# Search among crystals of space group Pmn2_1 for a given band gap

We screen 13 crystals of space group Pmn2_1 for a band gap of 0.642 eV, within 0.100 eV, calculating one candidate after another with LAK in VASP. All structures had been relaxed with PBEsol before these calculations.

The mean atomic mass of each candidate is already known:

\begin{tabular}{lr}
\hline
candidate & mean atomic mass (u) \\
\hline
ScNbO4 & 34 \\
Co4SiGe & 56 \\
InAlSb2 & 96 \\
MgCoO2 & 29 \\
SnSiO4 & 35 \\
HfNiSiGe & 84 \\
ZrNiSiGe & 63 \\
CoPtSiGe & 89 \\
FeTeS & 72 \\
MgCd2S3 & 58 \\
Pd4SiGe & 88 \\
MgZn2S3 & 42 \\
La2SeSO & 81 \\
\hline
\end{tabular}

Earlier results for crystals of space group Pmn2_1 show that those with a higher mean atomic mass mostly have a smaller band gap, which guides the choice.

1. MgCoO2 comes first and gives 1.125 eV.
2. The value is above the target. A candidate with a higher mean atomic mass, SnSiO4 at 35 u, gives 3.077 eV.
3. The result for SnSiO4 runs against the rule of thumb and away from the target, showing that more than the mean atomic mass counts. The search goes on. To lower the result, FeTeS is chosen for its higher mean atomic mass of 72 u. It gives 0.702 eV.

With the target of 0.642 eV met within tolerance, this crystal ends the search. In total, three runs were made.